Using PBE+D3 in CP2K 2026.2, we searched for the pressure that brings the band gap of RbPbI2Br (P4/mmm) to 0.973 eV, with a tolerance of 0.020 eV. The set of settings we were able to run comprises 0, 1, 2 and 3 GPa and nothing else.

The search opened with a run at 2 GPa, which gave 0.806 eV. Since the value was below the target and one run alone gave no indication of direction, we tried 0 GPa next and obtained 1.141 eV. From a linear estimate based on the last two runs we expected the target at about 1.0 GPa, so we ran at 1 GPa, the closest setting available, and obtained 0.967 eV. This brought the search to an end after three runs: the setting 1 GPa gives 0.967 eV, as close to 0.973 eV as required.